### Controlling the volume per atom of GaIn3Se4 (Pm) through the strain along [100] under uniaxial stress

We searched for the strain along [100] under uniaxial stress that brought the volume per atom of GaIn3Se4 (Pm) to 27.92 Å³, within 0.02 Å³, using PBE+D3(BJ) calculations performed with VASP 6.6.1. The grid of settings comprised -3.6, -2.4, -1.2 and 0 % only.

The first run, at 0 %, gave 28.08 Å³. The result was too high. It is known that stretching a crystal usually gives it more volume. The search therefore moved to -2.4 %, and this run gave 27.77 Å³.

The straight line through the previous two runs crossed the target at about -1.2 %. At -1.2 %, the setting nearest to this, the value was 27.92 Å³. The target was met at -1.2 %, where the calculation gave 27.92 Å³.